The aim here is to identify, among 13 crystals of space group Fm-3m that contain fluorine, a crystal whose minimum direct gap equals 8.35 eV within 0.20 eV. Candidates are calculated one after another with r2SCAN in VASP. For each candidate, the formation energy has been determined in earlier calculations. These values are collected below.

| candidate | formation energy (eV/atom) |
|---|---|
| Cs2GeF6 | -3.022 |
| Na3ScF6 | -3.420 |
| Cs2YAgF6 | -3.242 |
| Na3InF6 | -2.828 |
| KNa2InF6 | -2.735 |
| In2SnF6 | -2.299 |
| Na2PdF6 | -2.173 |
| K2NaAlF6 | -3.499 |
| Rb2KAsF6 | -2.687 |
| Rb2GeF6 | -3.006 |
| Cs2SnF6 | -2.998 |
| K2PdF6 | -2.336 |
| Rb2KInF6 | -2.992 |

Earlier results for crystals of space group Fm-3m that contain fluorine show that those with a higher formation energy mostly have a smaller minimum direct gap, and this guides the choice of candidates.

For Cs2YAgF6, the first candidate, the calculation yields 4.04 eV. Since the value falls short of the target, the next candidate should have a lower formation energy. The choice falls on K2NaAlF6 (-3.499 eV/atom), which gives 8.24 eV. This crystal thus satisfies the criterion, and the search ends here.